# Determination of the biaxial strain in the (100) plane at which Y2GaInN4 (P-42m) attains a target in-plane stress

The biaxial strain in the (100) plane at which the in-plane stress of Y2GaInN4 (P-42m) reaches -1.86 GPa, within 0.20 GPa, was sought by calculations at the PBE level with VASP 6.6.1. Calculations can be performed only at the following settings: -1.5, -0.75, +0.75 and +1.5 %.

Initially, +1.5 % was used, and 1.44 GPa was obtained.

So far the result is too high. It is known that more stretching needs more tensile stress. Accordingly, +0.75 % is chosen as the next setting, and 0.76 GPa is obtained.

Drawing a straight line through the last two points yields about -2.14 % for the target. The next run was therefore performed at -1.5 %, giving -1.74 GPa.

The target of -1.86 GPa is thus met within the tolerance, and the search is ended after three runs.